Using PBE in VASP, candidates from 12 sodium vacancies are calculated one after another to find a defect formation energy of 3.26 eV, within 0.10 eV. Listed below is the outward shift of the neighbours of every candidate, as obtained in earlier calculations.

```
candidate	crystal structure	defect	mean outward shift of neighbours (Å)
NaCd3	Fm-3m	Na vacancy, cell of 31 atoms	-0.3
Na5C3N6	Im-3m	Na vacancy (site 2 of 2), cell of 27 atoms	0.2
Na3BN2	P2_1/c	Na vacancy (11-fold site), cell of 23 atoms	0.1
NaAlSi	Cmme	Na vacancy, −1% biaxial strain in the (110) plane, cell of 23 atoms	-0.1
NaCrN2	I-42d	Na vacancy, cell of 31 atoms	0.1
Na5LiF6	P-3m1	Na vacancy (site 3 of 3), cell of 35 atoms	0.1
NaTlO2	R-3m	Na vacancy, cell of 27 atoms	0.1
Na2MgPb	P6_3/mmc	Na vacancy, cell of 31 atoms	-0.2
KNaNbSbO6	F-43m	Na vacancy, cell of 39 atoms	0.1
Na2PtO2	Immm	Na vacancy, −1.2% biaxial strain in the (001) plane, cell of 34 atoms	0.1
Na2Re2AsP	P4mm	Na vacancy (next to 1 As, 4 Na, 4 P and 4 Re), +3% biaxial strain in the (001) plane, cell of 23 atoms	0.0
NaS2	I-42d	Na vacancy (4-fold site), cell of 23 atoms	0.1
```

Among sodium vacancies, a larger outward shift of the neighbours has mostly gone with a higher defect formation energy in earlier results. The choice of candidates follows this trend.

A first calculation, for the Na vacancy in Na2MgPb, yields a defect formation energy of 0.57 eV. This is too low, so a crystal with a larger outward shift of the neighbours is next: the Na vacancy in Na2Re2AsP, with 0.0 Å. It gives 0.94 eV. Too low. Next comes the Na vacancy in Na5C3N6, whose outward shift of the neighbours is larger, at 0.2 Å, and its result is 3.26 eV. Here the search stops, since this crystal meets the target within the tolerance.